Using SCAN in VASP, we look for the thickness of a hydrogen-capped film with (10-10) faces that brings the ionisation energy of SiGe (wurtzite) to 4.529 eV, within 0.010 eV. The starting point is a set of structures relaxed with PBEsol, a different method from the one behind these results. Keep in mind, though, that runs are possible at 6.8, 10.2, 13.6 and 16.9 Å and nowhere in between.

The first run is at 10.2 Å, and it comes out at 4.608 eV.

We're too high, and we need a second point to see the trend, so we run at 13.6 Å. The result is 4.532 eV.

That result is within the tolerance, and the search ends.